The question here: at what biaxial strain in the (001) plane does the volume per atom of MoSiC2 (P-4m2) reach 11.75 Å³, within 0.02 Å³? We answer it with PET-OMAD-S calculations in UPET. Only the settings 0, +1, +2 and +3 % can actually be computed here.

The first run, at 0 %, gives 11.50 Å³. We are too low at the moment. Recall that stretching a crystal usually gives it more volume. Following that, we try +1 % next, which gives 11.60 Å³. Right direction, too small a step. Going on to +2 % gives 11.69 Å³. A straight line through the last two runs reaches the target at about +2.7 %. The nearest available setting is +3 %, and it gives 11.79 Å³. No setting works here. The settings +2 % and +3 % are neighbours, and the target 11.75 Å³ falls between their results without either being close enough. The best we can do is +3 %, at 11.79 Å³. Interpolating linearly, the target would be hit at about +2.6 %.